This search looks for the biaxial strain in the (001) plane at which the minimum direct gap of Na3ClO (Pm-3m) comes to 2.08 eV, within 0.01 eV, using PBEsol in GPAW. The available runs cover 0, +0.5, +1 and +1.5 % and no other settings.

We start at +1 % and obtain 2.02 eV. This is too low, and one run does not show which way to move, so the second run goes to 0 %. It gives 2.08 eV. This lies within the tolerance of the target, so the search ends here.